At which share of Os replaced by Ru does the Debye temperature of Al2Os (I4/mmm) reach 485.7 K, within 3.0 K? We answer this with PET-OMAD-S calculations in UPET 0.3.1. Runs are restricted to 0, 25, 50, 75 and 100 %, and no other settings can be requested.

We start at 50 % and obtain 512.7 K.

The result lies above the target. To find the direction, a second run at 75 % follows, giving 542.5 K.

A straight line through the last two runs reaches the target at about 27 %. The nearest available setting is 25 %, which gives 494.9 K.

Still short of the target, so we continue in the same direction to 0 % and get 479.1 K.

Between 0 % and 25 % there is no further setting, and the target 485.7 K lies between their results. Neither is within the tolerance. The closest result is 479.1 K, from 0 %. Interpolating linearly, the target would be met at about 10 %.

All runs from this page are collected below in the order they were carried out.

```
share replaced (%)  elastic Debye temperature (K)
50                                          512.7
75                                          542.5
25                                          494.9
0                                           479.1
```